## A worked example: the formation energy of Fe4Ni7Pt5 (Cmm2) as a function of the share of Fe replaced by Mn

Here we want to know what share of Fe replaced by Mn brings the formation energy of Fe4Ni7Pt5 (Cmm2) to -0.191 eV/atom, within a tolerance of 0.004 eV/atom. Each step is a calculation with PET-OMat-S using UPET 0.3.1. Keep in mind that runs can only be done at the following settings: 0, 25, 50, 75 and 100 %.

Our first try is at 0 %, and it gives -0.169 eV/atom. At this point the search has one direction open: the first run used an end setting and its value was too high. So 50 % is next, and it gives -0.211 eV/atom.

From the last two runs, a linear estimate puts the target at roughly 26 %. We take 25 %, the nearest available setting, and obtain -0.193 eV/atom. We are now within the tolerance, which ends the search after three runs.